Searching crystals of space group Cm that contain arsenic for a set effective hole mass

Among 11 crystals of space group Cm that contain arsenic, the aim was an effective hole mass of 0.13 mₑ to within 0.01 mₑ. Each candidate was calculated in turn with r2SCAN in GPAW. Values of band gap for all candidates were already available from earlier calculations:

```
candidate      band gap (eV)
AlGa5In2As8             0.75
Al2GaBAs4               0.55
Al4In2SbAs3P2           1.25
In5AsP4                 0.81
Al3As2P                 1.76
Al2Ga5InAs8             1.13
Ga5InAs3P3              1.11
Al3GaIn2SbAs5           1.04
AlGa2As3                1.26
Al3GaIn2Sb5As           0.66
Ga5In2As7               0.55
```

We relied on a trend seen earlier for crystals of space group Cm that contain arsenic, where those with a larger band gap mostly also had a larger effective hole mass. First, Al2Ga5InAs8 was calculated and gave 0.17 mₑ. The value exceeded the target, so we moved to a smaller band gap and took In5AsP4 (0.81 eV), which gave 0.15 mₑ. This was too high, so the next candidate had a smaller band gap: Al3GaIn2Sb5As, at 0.66 eV. It gave 0.12 mₑ. After three runs, Al3GaIn2Sb5As gave 0.12 mₑ and met the target.